At which biaxial strain in the (110) plane does the volume per atom of ZrHfSi2O8 (I-4m2) come to 10.394 Å³, give or take 0.020 Å³? We answer this with PBEsol runs in VASP. The available settings are limited to -4.5, -3, -1.5 and 0 %, and the answer must be sought among these.

We started at 0 % and got 10.807 Å³.

With the value too high and knowing that stretching a crystal usually gives it more volume, we step over to -3 %. That run gives 10.536 Å³.

From a straight line through the two latest results, the target should be near -4.6 %. At -4.5 %, the closest option, the result is 10.396 Å³.

Close enough to 10.394 Å³, so we're done.